## Controlling the minimum direct gap of CSO (R3m) with the pressure

Runs with DD-r2SCANH in VASP 6.6.1 were used to locate the pressure at which the minimum direct gap of CSO (R3m) equals 6.61 eV to within 0.10 eV. These runs start from structures that had already been relaxed with HSE06+D3. Calculations can only be done at 0, 2, 4, 6 and 8 GPa.

The first run, at 4 GPa, gives 7.34 eV. The result lies above the target, so a second point is needed to find the direction. At 2 GPa the value is 7.91 eV.

A linear estimate from the last two points puts the target near 6.6 GPa. The closest setting that can be run is 6 GPa, and it gives 6.93 eV. From the last two runs, a linear estimate lands at about 7.3 GPa. At 8 GPa, the closest setting available, the result is 6.59 eV. That meets the target within the tolerance, and the search ends there.